### Finding a crystal with a given linear thermal expansion coefficient at 300 K among crystals with the hcp structure

Which of 11 crystals with the hcp structure has a linear thermal expansion coefficient at 300 K of 5.34 ×10⁻⁶/K, within 0.40 ×10⁻⁶/K? We answer this one candidate at a time. Each calculation uses PBEsol in Quantum ESPRESSO 7.5.

Each candidate's shear modulus was calculated before. The values are listed here.

| candidate | shear modulus (GPa) |
|---|---|
| Ir | 161.7 |
| Au | 31.1 |
| Be | 159.8 |
| Re | 187.9 |
| Os | 283.1 |
| Pd | 44.3 |
| Ti | 45.2 |
| Ba | 3.2 |
| Zr | 31.6 |
| Sc | 34.6 |
| Tc | 153.9 |

The choice rests on earlier results for crystals with the hcp structure. There, a higher shear modulus mostly comes with a smaller linear thermal expansion coefficient at 300 K.

First candidate: Os, with a linear thermal expansion coefficient at 300 K of 4.69 ×10⁻⁶/K. The result lies below the target. So we move to a lower shear modulus. Re, with 187.9 GPa, gives 5.50 ×10⁻⁶/K. This crystal fits. The search is complete after two runs.